**Finding the strain along [100] under uniaxial stress that gives Al2Cu2TeSe3 (C2) a chosen mean nearest-neighbour distance**

In this example we want to find the strain along [100] under uniaxial stress at which the mean nearest-neighbour distance of Al2Cu2TeSe3 (C2) comes to 2.4606 Å, within 0.0007 Å. We answer this with calculations using PBE in VASP 6.6.1. Only -0.8, 0, +0.8 and +1.6 % are available as settings for the runs, and any answer must be chosen from among them.

A first run at 0 % gives us 2.4585 Å.

With a value that is too low, we can use what physics tells us to pick the next setting. In this case stretching a crystal usually moves its atoms apart, which points toward +0.8 %, and that setting gives 2.4618 Å. Since 0 % and +0.8 % are neighbours and the target 2.4606 Å lies between their results, there is nothing left to try, and neither result is close enough. The best we can offer is +0.8 %, with 2.4618 Å. A straight line through the two results reaches the target at roughly +0.51 %.